The target is a band gap of 2.503 eV for Al2GaN3 (I4/mmm), to within 0.020 eV. Runs with PBEsol in Quantum ESPRESSO 7.5 at different values of the biaxial strain in the (100) plane are used to locate it. Only the settings -2.25, -1.5, -0.75 and 0 % were available for the runs.

A first calculation at -2.25 % gives a value of 2.812 eV.

Since the value from the first run is too high and that run already used the end of the range, every remaining candidate lies on one side. The next candidate, -1.5 %, gives 2.743 eV.

The change was in the right direction but too small, so we go on to 0 % and obtain 2.507 eV.

The result is close enough to the target of 2.503 eV, and the search stops after three runs.